Dependence of the uniaxial stress of TaNbCoRu5 (Immm) on the strain along [100] under uniaxial stress

At what strain along [100] under uniaxial stress does the uniaxial stress of TaNbCoRu5 (Immm) come to 7.01 GPa, within 0.80 GPa? To find out, calculations were run with MACE-MPA-0 in MACE. Calculations are available only at the settings -3, -1.5, +1.5 and +3 %.

A first calculation at −3 % gives a value of −9.31 GPa. It is established that more stretching needs more tensile stress. Since the value so far is too low, the search moved to −1.5 %, where the calculation gave −4.40 GPa. A straight line fitted to the previous two runs crosses the target at about +2.0 %. The next calculation uses the closest available setting, +1.5 %, and yields 3.84 GPa. The last two results, joined by a straight line, point to about +2.7 %. Since the nearest available setting is +3 %, the next run is made there. It gives 7.16 GPa. This is close enough to the target of 7.01 GPa, and the search stops.